# Finding the biaxial strain in the (110) plane at which MnN (zinc blende) reaches a chosen density

The task in this exercise is to find the biaxial strain in the (110) plane that brings the density of MnN (zinc blende) to 6.13 g/cm³, to within 0.01 g/cm³, using r2SCAN as implemented in VASP 6.6.1. Calculations are available only at the following settings: -2, -1, 0, +1 and +2 %.

To start, we try 0 %, which gives 6.05 g/cm³.

The value so far is too low. Because stretching a crystal usually lowers its density, the next setting should lie on the side this indicates, so we try -2 %. It gives 6.13 g/cm³.

We have reached the target of 6.13 g/cm³ within the tolerance, so we stop.